## Finding the pressure that gives NiSi2 (fluorite) the wanted change in volume per atom

For NiSi2 (fluorite), I'm looking for the pressure that gives a change in volume per atom of -1.6 % ± 0.2 %, using r2SCAN in the unnamed plane-wave code. For this check, the available settings are 2, 4, 6 and 8 GPa, so the answer has to come from one of those.

Run 1 at 8 GPa comes out at -4.3 %.
First run: an extreme setting, and the value is too low. There is nothing further out in that direction, so the search moves the other way. 4 GPa gives -2.3 %.
The last two runs, joined by a straight line, hit the target at roughly 2.6 GPa. 2 GPa is the nearest setting I can use, and it gives -1.2 %.
Neither 2 GPa nor 4 GPa gets within the tolerance, although the target of -1.6 % lies between their results and the two settings are neighbours. Closest result: -1.2 %, from 2 GPa. By linear interpolation the target corresponds to about 2.7 GPa.

All runs described above are collected in the table below, in run order.

\begin{tabular}{lr}
\hline
pressure (GPa) & change in volume (\%) \\
\hline
8 & -4.3 \\
4 & -2.3 \\
2 & -1.2 \\
\hline
\end{tabular}